Using the chgnet package with CHGNet 0.3.0+D3(BJ), I determine at which strain along [001] under uniaxial stress the uniaxial stress of CsPbF3 (cubic perovskite) is -0.86 GPa, to within 0.08 GPa. My calculations are restricted to the settings -1, -0.5, +0.5 and +1 %, so I cannot evaluate any value in between.

I start at +1 %. The result is 0.71 GPa. The result so far is too high. Since more stretching needs more tensile stress, I move to +0.5 %, which gives 0.35 GPa.

From a straight line through the last two results, I expect the target near -1.18 %. At -1 %, the nearest setting I can use, the result is -0.89 GPa. With this the target is met, and I close the search after three runs.

Below, the runs described in this protocol are given in the order in which I made them.

```
strain (%)  uniaxial stress (GPa)
1                            0.71
0.5                          0.35
-1                          -0.89
```